The density of SiO2 (P3_221) should reach 2.654 g/cm³, within 0.005 g/cm³. The biaxial strain in the (0001) plane needed for this is found by non-SCC DFTB calculations in DFTB+. Results can be obtained for -1, -0.5, 0, +0.5 and +1 %, but not for intermediate or other settings.

The first run, at -1 %, gives 2.759 g/cm³. As the value is too high and stretching a crystal usually lowers its density, the next run uses 0 %. The result is 2.705 g/cm³.

By linear estimate from the last two runs, the target lies at about +0.94 %. The run at +1 %, the nearest setting available, gives 2.652 g/cm³. This satisfies the target within tolerance, and the search ends.